We want the biaxial strain in its plane at which GeS2 (single layer) has a minimum direct gap of 1.37 eV, to within 0.01 eV, and we find it with PBE calculations in CP2K. Runs are possible at -0.8, 0, +0.8 and +1.6 %, and at no other settings.

The search opens at 0 %, with a result of 1.48 eV. It is too high so far, but one run alone cannot tell us which way to move. A second run at +1.6 % gives 1.37 eV. This meets the target of 1.37 eV within the tolerance, so no further runs are needed. In all, the search took two runs.